Which of 10 crystals that contain sulfur has a Young's modulus of 184.15 GPa, within 7.00 GPa? The Young's modulus is calculated with PBEsol in VASP, one candidate at a time.

Earlier calculations give the volume per atom for each candidate, as listed below.

\begin{tabular}{lrr}
\hline
candidate & structure & volume per atom (Å³) \\
\hline
Li4SeS & R-3m & 16.275 \\
Cu2SiSeS2 & Imm2 & 18.180 \\
ZnInPS & R3m & 22.555 \\
Li3VTe3S & R3m & 30.523 \\
Li3CrS4 & P-43m & 24.990 \\
BeHgS2 & P-4m2 & 19.120 \\
In2CuAsS2 & I-4m2 & 23.142 \\
WSO2 & P4/mmm & 16.967 \\
Ga4Ag2As2SeS3 & C2 & 22.125 \\
Mg6TeSO12 & R-3 & 10.360 \\
\hline
\end{tabular}

Previous results for crystals that contain sulfur suggest a link: a larger volume per atom mostly comes with a lower Young's modulus. The choice of candidates follows this. The first candidate is Li3CrS4. Its Young's modulus comes out as 13.67 GPa. The value lies below the target, so the next candidate needs a smaller volume per atom. Mg6TeSO12, with 10.360 Å³, gives 187.49 GPa. This crystal meets the target, which ends the search after two runs.